The question is which of 11 crystals that contain tin has a Fermi velocity of 12.999 ×10⁵ m/s, within 0.300 ×10⁵ m/s. I answer it by calculating the candidates one after another with PBE in the unnamed code. Earlier calculations already provide the volume per atom of each candidate. I list these values here.

```
candidate	structure	volume per atom (Å³)
AlSn	R-3m	23.1
CuSnPF	P4/mmm	17.9
Si2SnC	Pmm2	17.7
AuRhSn2	P-3m1	21.3
MnNi2Sn	Heusler	13.9
TiCo2Sn	Heusler	14.1
MgAuSn	half-Heusler	23.0
SnSb	rock salt	29.6
Cu2AgSn	P4/mmm	16.3
GeSn	Fmmm	24.1
GaSn	R-3m	24.1
```

I used a trend from earlier results for crystals that contain tin. Those with a larger volume per atom mostly also have a higher Fermi velocity.

1. The first candidate is TiCo2Sn, with a Fermi velocity of 3.530 ×10⁵ m/s.
2. The value is too low. So the next pick is SnSb, whose volume per atom is larger, at 29.6 Å³. It gives 13.029 ×10⁵ m/s.

With this result, I have found the crystal I was looking for, after two runs.